At which pressure does the mean nearest-neighbour distance of BaCaZr2O6 (P4/mmm) come to 2.236 Å, within 0.002 Å? The search answers this with PBE calculations in GPAW. Calculations are available only at 0, 2, 4 and 8 GPa.

At 8 GPa, the first run gives 2.209 Å.

A result that is too low calls for a change of setting. The change is chosen because pressure usually brings the atoms closer together. 2 GPa is taken next. It yields 2.235 Å. This value is close enough to the target. The search is complete.